The question is at which biaxial strain in the (0001) plane the mean nearest-neighbour distance of CaAgGe (P-62m) reaches 2.8593 Å, within 0.0010 Å. We answer it with SevenNet-l3i5 calculations in SevenNet 0.13.0. Only 0, +0.5, +1 and +1.5 % are possible settings for a run here.

At 0 % the result is 2.8520 Å.

So far the result is too low. The physics helps here: stretching a crystal usually moves its atoms apart. Following that, we run +0.5 % and obtain 2.8588 Å. That lands within the tolerance around the target 2.8593 Å, and we stop.